Calculations with r2SCAN+D3(BJ)-ATM, carried out in the unnamed plane-wave code for one candidate after another, are used to find which of 14 point defects in crystals that contain sulfur has a change in volume per atom of −2.32 % within 0.20 %. The table that follows lists the distance to the site's neighbours of each candidate, taken from earlier calculations.

| candidate | crystal structure | defect | mean distance to neighbours (Å) |
|---|---|---|---|
| CuSbS2 | Pnma | 25% Ti | 2.38 |
| Cu3PS4 | Pmn2_1 | Se-doped, cell of 32 atoms | 2.35 |
| TiS2 | CdI2 type | Nb-doped, cell of 27 atoms | 2.45 |
| WMo3SeS7 | P3m1 | P-doped, cell of 48 atoms | 2.41 |
| Ag2HgSiS4 | I-42m | Ga-doped, cell of 32 atoms | 2.47 |
| TiNbW2Se4S4 | P-6m2 | 6.25% Sb | 2.78 |
| ZrMoS4 | P-6m2 | I-doped, −1.6% biaxial strain in the (0001) plane, cell of 24 atoms | 2.94 |
| Nb3S4 | P6_3/m | N-doped, cell of 28 atoms | 2.37 |
| CdAg2SnSeS3 | Cm | Hg-doped, cell of 32 atoms | 2.60 |
| ZnS | P6_3mc | C-doped, cell of 32 atoms | 2.06 |
| AlAgS2 | P3m1 | Cd-doped, cell of 36 atoms | 2.61 |
| NbS2 | CdI2 type | Se-doped, cell of 27 atoms | 2.60 |
| CuInS2 | I-42d | Hf-doped, cell of 32 atoms | 2.42 |
| Mo4Se3S5 | P3m1 | Bi-doped, cell of 36 atoms | 2.88 |

For point defects in crystals that contain sulfur, earlier results link a larger distance to the site's neighbours to a larger change in volume per atom in most cases. The choice of the next candidate follows this rule. A first calculation, for Nb-doped TiS2, yields a change in volume per atom of 0.08 %. This is too high, so a crystal with a smaller distance to the site's neighbours comes next: C-doped ZnS, with 2.06 Å. It gives −2.42 %. Since this falls within the tolerance, the search is complete and this crystal is the answer.